Calculations at the MS2 level in GPAW 26.7.0 were used to locate the strain along [0001] under uniaxial stress at which AuSn (NiAs type) attains a uniaxial stress of -1.3 GPa, to within 0.2 GPa. Runs can be carried out only at -1, -0.5, +0.5 and +1 %, with no intermediate settings.

A first calculation at +1 % gives a value of 1.4 GPa. So far the value is too high. It is known that more stretching needs more tensile stress, and the search therefore continues with -0.5 %, for which we obtain -0.8 GPa. The linear estimate based on the last two runs is about -0.84 %, and the closest setting that can be used, -1 %, gives -1.7 GPa. The search ends without a setting inside the tolerance. The neighbouring settings -1 % and -0.5 % give results on either side of -1.3 GPa, and of these, -1 % is the closer, with -1.7 GPa. Linear interpolation between the two gives about -0.78 % for the target.